**How to screen crystals of space group Cc for a target band gap**

This search goes through 13 crystals of space group Cc to find one with a band gap of 0.643 eV, within 0.100 eV. The band gap is calculated with PBE+D3(BJ) in CP2K, one candidate at a time. For the geometry, the structures were taken as relaxed earlier with PBEsol.

Before starting, here is the mean atomic mass of each candidate, which is already known.

```
candidate  mean atomic mass (u)
Cu2SnS3                      57
Si3Ge3N8                     30
Ge2SiN4                      33
AlGa2N3                      35
Si5GeN8                      23
GaAuO3                       63
Si2GeN4                      26
Al2AsP                       40
GaAl3As4                     56
Ga3AlAs4                     67
Si3GeC2                      30
GaBTeO2                      48
Al3InAs4                     62
```

Earlier results for crystals of space group Cc show that those with a higher mean atomic mass mostly have a smaller band gap. We can use this to guide the choice.

1. The first candidate is Si5GeN8, and its band gap comes out as 4.261 eV.
2. Because the result is too high, we choose Ga3AlAs4, whose mean atomic mass of 67 u is higher. Its result is 0.673 eV.

This crystal matches the target, which ends the search after two runs.